The aim of this search is to find the biaxial strain in the (001) plane at which the mean nearest-neighbour distance of RbLiTa2O6 (Amm2) reaches 2.029 Å, within 0.002 Å. Each setting is checked by a calculation with revPBE in SIESTA. Calculations are limited to a fixed set of settings, namely -3, -2, -1 and 0 %.

The search begins at −2 %, where the calculation gives 2.007 Å. It is known that stretching a crystal usually moves its atoms apart. With the value so far too low, the workflow continues on the side this indicates and calculates 0 %, which yields 2.029 Å. This result lies within the tolerance around the target of 2.029 Å, so the search stops here after two runs.